We used Quantum ESPRESSO with PBEsol to work out which pressure gave BeTe (NiAs type) a Fermi velocity of 6.608 ×10⁵ m/s, allowing 0.060 ×10⁵ m/s either way. Only the settings 0, 5, 10 and 20 GPa are admissible for the calculations.

The first run, at 0 GPa, gave 5.847 ×10⁵ m/s.

That first run, at the outermost setting, gave a value that was too low. Nothing lay past it, so we went the other way to 10 GPa, and the result was 6.606 ×10⁵ m/s.

That met the target. At 10 GPa we had 6.606 ×10⁵ m/s, close enough to 6.608 ×10⁵ m/s, after two runs.